Which of 9 crystals of space group Imm2 that contain phosphorus has a band gap of 1.452 eV within 0.030 eV? Band gap is calculated one candidate at a time with LDA in CP2K.

Each candidate's formation energy is already known from earlier calculations:

\begin{tabular}{lr}
\hline
candidate & formation energy (eV/atom) \\
\hline
Ga4InP5 & -0.374 \\
Ga3AsP2 & -0.392 \\
Al2In3P5 & -0.377 \\
InB7PN7 & -0.129 \\
Al3AsP2 & -0.588 \\
Al4GaP5 & -0.595 \\
Al5SbAs2P2 & -0.459 \\
Al2GaP3 & -0.566 \\
Al3Sb2P & -0.309 \\
\hline
\end{tabular}

The search is guided by earlier results for crystals of space group Imm2 that contain phosphorus: where the formation energy is higher, the band gap is mostly smaller.

Al3AsP2 first. Its band gap comes out as 1.386 eV.

Since the target is undershot, the next candidate is Al4GaP5, whose formation energy is lower at −0.595 eV/atom, and it returns 1.450 eV.

Match found after two runs: this crystal meets 1.452 eV within tolerance.